## Screening crystals of space group R3 for a given minimum direct gap

This section looks for a minimum direct gap of 3.081 eV, within 0.100 eV, among 12 crystals of space group R3. We compute the minimum direct gap of each candidate separately, with LAK in VASP. The geometries come from an earlier relaxation with r2SCAN.

The mean atomic mass of each candidate is already known. The table lists it.

```
candidate   mean atomic mass (u)
Zn3Al2S6                      40
SnBiPS6                       61
LaYAl2O6                      38
Mg2GeSnSe6                    71
Cd2SiGeO6                     42
Al2Hg3S6                      77
Mg2TiGeSe6                    64
SnSbPS6                       52
InSnPS6                       51
TiCd2SnO6                     49
Ga3AsN2                       52
GaIn6Sb7                     115
```

Earlier results for crystals of space group R3 show that those with a higher mean atomic mass mostly have a smaller minimum direct gap. This guides the choice of candidate.

1. Mg2TiGeSe6 is calculated first. It gives 0.370 eV.
2. The value falls short of the target. A lower mean atomic mass is called for. LaYAl2O6 has 38 u and gives 4.907 eV.
3. From the last two results, a linear estimate gives a mean atomic mass of about 48 u. Among the remaining crystals, TiCd2SnO6 is nearest, at 49 u. The calculation gives 3.169 eV.

This is the crystal that was sought.